# How the volume per atom of TiSi2 (Fddd) depends on pressure

I ran PBE in the unnamed plane-wave code to find the pressure at which TiSi2 (Fddd) reaches a volume per atom of 13.6 Å³. The tolerance was 0.1 Å³. Any run would have to use one of -2, -1, 0, 3, 7, 15, 30, 50, 75 and 100 GPa.

At 100 GPa, the first result is 10.0 Å³. Right now the value is too low. Since pressure lowers the volume per atom, I moved to 50 GPa. The value there is 11.3 Å³. That step went the right way but not far enough. So I went further, to 15 GPa. It gives 13.0 Å³. From the last two runs, a linear estimate gives about 2.6 GPa. The closest available choice is 3 GPa. The result there is 13.9 Å³. A straight line through the last two runs reaches the target at about 7.0 GPa. The nearest available setting is 7 GPa, which gives 13.6 Å³. That is within the tolerance, so the search stops here.

I have put every run in the table below, in order.

| pressure (GPa) | volume per atom (Å³) |
|---|---|
| 100 | 10.0 |
| 50 | 11.3 |
| 15 | 13.0 |
| 3 | 13.9 |
| 7 | 13.6 |